We searched 13 crystals that contain mercury for a crystal whose Debye temperature equals 183.6 K to within 4.0 K, calculating one candidate at a time with PBEsol in VASP 6.6.1. The table below gives the mean nearest-neighbour distance for each candidate, as obtained in previous calculations.

| candidate | structure | mean nearest-neighbour distance (Å) |
|---|---|---|
| KHgSb | P6_3/mmc | 3.105 |
| ZnHgSe2 | P-4m2 | 2.507 |
| Ga2Hg | antifluorite | 2.768 |
| Mg2HgTe2Se | I-4m2 | 2.697 |
| CdHgTeSe | P3m1 | 2.698 |
| Cu2HgSiS4 | I-42m | 2.234 |
| Zn2HgTe2Se | I-4m2 | 2.590 |
| Cs4HgP2 | R-3m | 3.051 |
| CdHg3S4 | P-43m | 2.537 |
| CdHg4Te5 | I-4m2 | 2.819 |
| Zn3HgTe2Se2 | P3m1 | 2.540 |
| MgHgS2 | P-4m2 | 2.472 |
| LaHg3 | Cu3Au type | 3.305 |

The choice was guided by earlier results for crystals that contain mercury, in which a larger mean nearest-neighbour distance mostly went with a lower Debye temperature. The first candidate was CdHg3S4, for which the Debye temperature came out as 174.5 K. The value was below the target. A crystal with a smaller mean nearest-neighbour distance, MgHgS2 at 2.472 Å, was calculated next and yielded 212.5 K. A linear estimate from the two most recent results put the target near a mean nearest-neighbour distance of 2.521 Å. The closest remaining candidate was ZnHgSe2, with 2.507 Å, which yielded 191.6 K. The search ended without a match. From the results obtained and the rule that guided the search, the mean nearest-neighbour distance of the wanted crystal was expected to lie between 2.507 Å and 2.537 Å, but none of the untried candidates fell in that range. The closest result was that of ZnHgSe2, at 191.6 K.